Finding the biaxial strain in the (110) plane at which IrMo3 (Pm-3n) reaches a target in-plane stress

The task is to tune the biaxial strain in the (110) plane for IrMo3 (Pm-3n) until its in-plane stress is −3.0 GPa, give or take 0.7 GPa. Each run is a PBEsol calculation in VASP 6.6.1. Runs are possible only at -1.5, -0.75, +0.75 and +1.5 %.

Starting at +0.75 % gives 3.4 GPa. The current result is too high. We know that more stretching needs more tensile stress. So we move to −1.5 %. The result there is −7.0 GPa. The last two runs define a straight line. It meets the target at roughly −0.63 %. At −0.75 %, the nearest setting, we get −3.4 GPa. This is within the tolerance. The search ends after three runs.